Finding a target maximum zone-centre phonon frequency without LO shift among crystals of space group P4/mmm

Goal: a maximum zone-centre phonon frequency without LO shift of 162.6 cm⁻¹, to within 20.0 cm⁻¹. The candidates are 9 crystals of space group P4/mmm. vdW-DF-C09 calculations in SIESTA are run for one at a time. From earlier calculations, we already have the mean nearest-neighbour distance for each candidate:

```
candidate,mean nearest-neighbour distance (Å)
Ni2CN,2.013
TaAlRu2,2.658
BaPd2Sb2,2.891
PtRu,2.707
RbTlH2,2.960
PdPt,2.752
BaPd2Bi2,2.963
Ca2SO,2.644
YH2F,2.126
```

A rule from earlier results applies to crystals of space group P4/mmm. Those with a larger mean nearest-neighbour distance mostly have a lower maximum zone-centre phonon frequency without LO shift. So the mean nearest-neighbour distance guides the choice.

The first candidate is PdPt. Its maximum zone-centre phonon frequency without LO shift comes out at 214.1 cm⁻¹.

The value is above the target. Next is BaPd2Sb2, with a larger mean nearest-neighbour distance of 2.891 Å. It gives 191.1 cm⁻¹.

Above target, so the search turns to a larger mean nearest-neighbour distance. RbTlH2 has 2.960 Å and gives 730.2 cm⁻¹.

This goes against the rule of thumb. RbTlH2 moved the result away from the target. Other factors matter besides mean nearest-neighbour distance. The search continues. Since the value is too high, the search moves to a larger mean nearest-neighbour distance and takes BaPd2Bi2 (2.963 Å), which yields 172.4 cm⁻¹.

This is within the tolerance. It is the crystal we were looking for.